We need the biaxial strain in the (001) plane that brings the strain normal to the plane of KNi2Se2 (I4/mmm) to 3.4 %, within 0.3 %. Runs are made with PBEsol in SIESTA 5.4.2. The run grid is fixed at -2, -1, +1 and +2 %. Points between these settings cannot be run.

We begin at +2 % and get -2.6 %.
The last result was too low. The next step follows because a crystal that is stretched in a plane usually gets thinner across it. It is +1 %, which gives -1.4 %.
A straight line through the last two runs reaches the target at about -3.0 %. The nearest available setting is -2 %. It gives 3.3 %.
The result is close enough to 3.4 %. The search ends here, after three runs.